### AlGaIn2O6 (R3): reaching a target band gap by varying the share of In replaced by Sc

We want to find the share of In replaced by Sc at which the band gap of AlGaIn2O6 (R3) reaches 3.995 eV, within 0.200 eV. To answer this, we run PBE calculations in Quantum ESPRESSO 7.5. The settings open to us are limited to 0, 25, 50, 75 and 100 %, so only these can be considered.

We begin at 100 %, which gives 4.524 eV. Too high at the first, end-of-range setting. That leaves settings on one side only. The next, 75 %, gives 3.700 eV. Between 75 % and 100 % there is no further setting to try, and the target of 3.995 eV sits between their results without either one being close enough. We therefore report 75 %, whose result of 3.700 eV is the closer one. If the value changed linearly between the two, the target would be reached at about 84 %.